**Selection among crystals that contain boron by bulk modulus**

Among 11 crystals that contain boron, one with a bulk modulus of 224 GPa, within 8 GPa, was searched for by calculating candidates one by one with PET-OMAD-S in UPET 0.3.1. The formation energy of each candidate, known from earlier calculations, is listed in the following table.

| candidate | structure | formation energy (eV/atom) |
|---|---|---|
| ScZr3B2C4 | Amm2 | -0.71 |
| Ga3B2P5 | R3m | -0.19 |
| Ti3PbB | Pm-3m | -0.41 |
| Al2GaBP2N2 | Pm | -0.59 |
| Ta2VB6 | R-3m | -0.73 |
| AlIn2BSb4 | Cm | 0.17 |
| RbBC7 | Amm2 | -0.10 |
| V6BC3 | Amm2 | -0.60 |
| InB3Sb4 | R3m | 0.38 |
| In3BP4 | R3m | 0.05 |
| B2PN | Pmn2_1 | -0.43 |

Earlier results for crystals that contain boron show that those with a higher formation energy mostly have a lower bulk modulus, and this trend guided the choice of candidates.

For V6BC3, the first candidate, the calculated bulk modulus is 292 GPa. Next, Ga3B2P5 was chosen for its higher formation energy of -0.19 eV/atom, since the previous value was too high. It yields 102 GPa. Following the linear estimate of about -0.45 eV/atom for the formation energy, the next candidate was B2PN (-0.43 eV/atom), which yields 220 GPa. Since its value matches the target of 224 GPa within the tolerance, this crystal is the one that was looked for.